## A crystal with a chosen longitudinal speed of sound among crystals of space group P6_3mc that contain carbon

Here is how I searched the 13 crystals of space group P6_3mc that contain carbon for one with a longitudinal speed of sound of 6.03 km/s, to within 0.08 km/s. Each longitudinal speed of sound was calculated separately with PET-OMat-S in UPET. The table below lists the mean atomic mass of each candidate, which was already known.

```
candidate  mean atomic mass (u)
Si2PbC3                   49.90
SnC                       65.36
TiGeC2                    36.13
MoSiC2                    37.01
TiCrAlC                   34.71
VGaC2                     36.17
GeSn2C                    80.52
WSiC2                     58.99
TiAlWC                    67.67
TiRuWC                    86.20
FeBC                      26.22
Ti2AlMoC2                 40.45
TaCrAlC                   67.98
```

Among crystals of space group P6_3mc that contain carbon, a higher mean atomic mass has mostly gone with a lower longitudinal speed of sound in earlier results, which helped decide which candidate to try.

For TiGeC2, the first one I calculated, the result was 7.31 km/s. This was too high, which called for a higher mean atomic mass. I chose WSiC2 at 58.99 u, and the result was 6.28 km/s. The last two results, joined by a straight line, point to a mean atomic mass of about 64.54 u. Among the remaining crystals SnC is closest, with 65.36 u, and it gave 6.02 km/s. That makes this crystal the one being looked for, and the search stops here.